### Controlling the mean nearest-neighbour distance of ZnCd2Te3 (I-4m2) through the biaxial strain in the (001) plane

A search was made for the biaxial strain in the (001) plane at which the mean nearest-neighbour distance of ZnCd2Te3 (I-4m2) equals 2.713 Å to within 0.001 Å, using Stillinger-Weber as implemented in LAMMPS. Calculations are available only at -3, -2, -1 and 0 %, so the search is confined to these settings.

At 0 %, the initial run yields 2.730 Å.

It is known that stretching a crystal usually moves its atoms apart. As the result so far was too high, the search continued with −1 %, yielding 2.721 Å.

A linear estimate based on the two most recent runs places the target near −1.9 %, so the next calculation is made at −2 %, the closest available setting. It yields 2.713 Å.

This lies within the tolerance, and the search ended there.